## In-plane stress of TiWO4 (I-4m2) as a function of biaxial strain in the (001) plane

The question is at which biaxial strain in the (001) plane the in-plane stress of TiWO4 (I-4m2) comes to 5.152 GPa to within 1.000 GPa. It is answered by calculations with PET-MAD-S 1.6 in UPET 0.3.1. The available settings are limited to -2, -1, +1 and +2 %, and each run uses one of these.

At -1 % the first result is -6.646 GPa.

The current result is too low. It is known that more stretching needs more tensile stress, so the search moves to +1 %, where the value is 5.755 GPa.

The value is within the tolerance, which ends the search after two runs.